### Finding the right share of Au replaced by Ag for the lattice parameter a of Au (fcc)

For Au (fcc), we want a lattice parameter a of 4.1513 Å (within 0.0010 Å) and ask which share of Au replaced by Ag gives it. Calculations with PBE in VASP were used to find out. The runs were limited to 0, 25, 50 and 75 %, so no other settings were available to us.

The run at 75 % comes out at 4.1442 Å. The value from the first run, at the extreme setting, was too low. With only one direction left to go, we moved on to 25 %. This run gave 4.1482 Å.

We moved in the right direction, just not far enough. Going on to 0 % gives 4.1555 Å. In the end no setting worked. The settings 0 % and 25 % are neighbours, and 4.1513 Å falls between their results, yet both miss the tolerance. The nearest is 25 %, giving 4.1482 Å, and a linear interpolation puts the target at roughly 14 %.